**Finding the biaxial strain in the (0001) plane that gives Al3In5P4N4 (P3m1) a chosen volume per atom**

At which biaxial strain in the (0001) plane does the volume per atom of Al3In5P4N4 (P3m1) come to 19.14 Å³, within 0.04 Å³? We determine this with PBE in VASP. Calculations are possible at 0, +1, +2 and +3 % and at no intermediate or further settings.

At 0 %, the first run yields 18.86 Å³.

So far the result is too low, and stretching a crystal usually gives it more volume. The search therefore continues with +1 % and obtains 19.12 Å³.

This is close enough to the target of 19.14 Å³, which ends the search after two runs.